Searching crystals that contain germanium for a target effective electron mass

This section identifies which of 14 crystals that contain germanium has an effective electron mass of 1.52 mₑ, within 0.02 mₑ. We calculated candidates one by one with PBEsol in Quantum ESPRESSO 7.5. Before these calculations, the structures were relaxed with PBE.

For each candidate, the minimum direct gap is known from earlier calculations, as shown in the following table.

```
candidate,structure,minimum direct gap (eV)
Zn2GeSnO6,R3,1.1
MgGeN2,Pna2_1,2.6
Si2GeSnO8,C2,3.3
Si9Ge5,R3m,0.8
SrGeO3,R32,1.5
Zr2SiGeO8,I-4,4.1
ZrGeO4,Cmmm,1.2
ZrGeO4,P2_1/c,2.3
SiGe5N8,Pm,2.1
GeSnO4,Cmmm,0.6
SiGe,wurtzite,0.3
SiGe3O8,C2,3.6
SiGeO4,F-43m,4.1
Si3Ge3N8,P-6,3.0
```

For crystals that contain germanium, earlier results show that the effective electron mass is mostly larger where the minimum direct gap is larger. The search made use of this. GeSnO4 was calculated first. It gives 0.16 mₑ. To raise the result, we chose Zr2SiGeO8, whose minimum direct gap is larger (4.1 eV). This gives 1.53 mₑ. This crystal meets the target of 1.52 mₑ, and the search ends.